The aim is to determine at which biaxial strain in the (100) plane the volume per atom of ZrHf3O8 (P-4m2) reaches 11.51 Å³, within 0.02 Å³. This is addressed with calculations at the SevenNet-0 level in SevenNet 0.13.0. Calculations are available only at 0, +1, +2 and +3 %.

Starting at 0 %, the calculation gives 11.39 Å³. Stretching a crystal usually gives it more volume, as is known. As the value so far is too low, the search continues with +2 %, which produces 11.66 Å³. On a linear estimate from the last two points, the target would be met at about +0.9 %. A run at +1 %, the nearest setting available, gives 11.52 Å³. The value is thus close enough to the target of 11.51 Å³, and the search concludes.

All runs are listed in the following table in the order of their execution.

| strain (%) | volume per atom (Å³) |
|---|---|
| 0 | 11.39 |
| 2 | 11.66 |
| 1 | 11.52 |